# A worked example: pressure and the density of LaTaCd2N4 (I-4m2)

Here we search for one setting. What pressure brings the density of LaTaCd2N4 (I-4m2) to 9.35 g/cm³? We accept any result within 0.03 g/cm³. The runs use MACE with MACE-MPA-0. Our choice is limited to 0, 3, 6 and 12 GPa. Any other setting is outside what we can compute.

We begin with a run at 0 GPa. It returns 8.70 g/cm³. We are too low at the moment. Recall that pressure raises the density. This points us to 6 GPa, which gives 9.05 g/cm³.

From a straight line through the last two results, we expect the target near 11.1 GPa. The nearest setting on offer is 12 GPa. There we get 9.33 g/cm³. That meets the tolerance. No further runs are needed.